At which thickness of a film with (10-10) faces does NaNbS2 (P6_3/mmc) have a mean nearest-neighbour distance of 2.5509 Å, within 0.0009 Å? To find out, we run MACE-MPA-0 calculations in MACE at several settings. Here the available settings are 5.9, 8.9, 11.8 and 14.8 Å, and results exist for no others.

The first run, at 14.8 Å, gives 2.5683 Å.

We started at one end of the available settings, and the value there is too high. Only the settings on the opposite side can help, so the next run uses 8.9 Å and yields 2.5595 Å.

Since the last step helped without reaching the target, we continue in the same direction to 5.9 Å. The result is 2.5512 Å.

Since this lies within the tolerance of the target value, we stop here, having made three runs in total.

The table below lists every run described above, in the order in which it was carried out.

| thickness (Å) | mean nearest-neighbour distance (Å) |
|---|---|
| 14.8 | 2.5683 |
| 8.9 | 2.5595 |
| 5.9 | 2.5512 |